Target isotopically pure lattice thermal conductivity at 300 K within a set of crystals of two elements

Using PBEsol in GPAW 26.7.0, we calculate the isotopically pure lattice thermal conductivity at 300 K of 10 crystals of two elements one by one until one reaches 51.71 W/(m K) within 3.00 W/(m K).

For each candidate, the Debye temperature from earlier calculations is listed below.

<table>
<tr><th>candidate</th><th>structure</th><th>elastic Debye temperature (K)</th></tr>
<tr><td>CeO2</td><td>fluorite</td><td>472.9</td></tr>
<tr><td>SiC3</td><td>P-4m2</td><td>1452.9</td></tr>
<tr><td>GaAs</td><td>zinc blende</td><td>328.8</td></tr>
<tr><td>CdS</td><td>zinc blende</td><td>220.6</td></tr>
<tr><td>Si5Ge3</td><td>P-43m</td><td>480.8</td></tr>
<tr><td>ZnSe</td><td>wurtzite</td><td>271.1</td></tr>
<tr><td>MgSe</td><td>rock salt</td><td>391.8</td></tr>
<tr><td>Si7Ge</td><td>I-42m</td><td>565.4</td></tr>
<tr><td>CdF2</td><td>fluorite</td><td>312.8</td></tr>
<tr><td>ZnTe</td><td>wurtzite</td><td>223.7</td></tr>
</table>

The choice is guided by earlier results for crystals of two elements: there, a higher Debye temperature mostly means a higher isotopically pure lattice thermal conductivity at 300 K. GaAs comes first and gives 36.99 W/(m K). The value falls short, so we choose a higher Debye temperature. MgSe, with 391.8 K, gives 12.40 W/(m K). MgSe breaks the rule of thumb, moving the result away from the target. So Debye temperature is not all that counts, and the search goes on. Since the value is too low, we pick Si7Ge, whose Debye temperature is higher at 565.4 K. The result is 52.44 W/(m K). This crystal is therefore the one looked for. Search complete after three runs.